At which pressure does the change in volume per atom of V3Si (Pm-3n) reach -2.2 %, within 0.3 %? Calculations with PBEsol in the unnamed plane-wave code answer this. A run can be set up at 3, 6, 9 and 12 GPa, but not at any other setting.

Starting at 12 GPa, the calculation gives -5.1 %. An end setting was tried first, and the value it gave lies below the target. The remaining candidates are therefore all on one side. 6 GPa is next and yields -2.7 %. The change was in the right direction but too small. Continuing to 3 GPa gives -1.4 %. The search ends without a match. Between 3 GPa and 6 GPa, two adjacent settings, the result passes -2.2 %, yet neither lands within the tolerance. 6 GPa comes closest, giving -2.7 %. Interpolating linearly between them gives a setting of about 4.8 GPa.